Minimum optical phonon frequency of Mg3ZnO4 (C2/m) as a function of biaxial strain in the (001) plane

The aim is to find the biaxial strain in the (001) plane at which Mg3ZnO4 (C2/m) has a minimum optical phonon frequency of 143.77 cm⁻¹ to within 0.80 cm⁻¹. Each run is a PBE calculation in VASP 6.6.1. Only 0, +0.5, +1 and +1.5 % can be used as settings for the runs.

Starting from +1 % gives 133.42 cm⁻¹. This is too low, and one run does not show which way to go. A second run at 0 % gives 144.30 cm⁻¹. The tolerance is met, and the search concludes.